The aim was to find the strain along [001] under uniaxial stress that brings the uniaxial stress of YSc2Ga2N5 (Imm2) to −2.552 GPa, within a tolerance of 0.500 GPa, on the basis of r2SCAN calculations carried out in the unnamed code. Runs can be carried out only at -1.6, -0.8, +0.8 and +1.6 %, with no intermediate settings.

The search starts at +0.8 % with a result of 2.320 GPa. So far the value is too high. It is known that more stretching needs more tensile stress, and the search therefore continues with −1.6 %, for which we obtain −5.578 GPa. From a straight line through the last two points, the target should lie at roughly −0.68 %. The run at −0.8 %, the nearest setting available, yields −2.652 GPa. Since this is within the tolerance, the search is complete after three runs.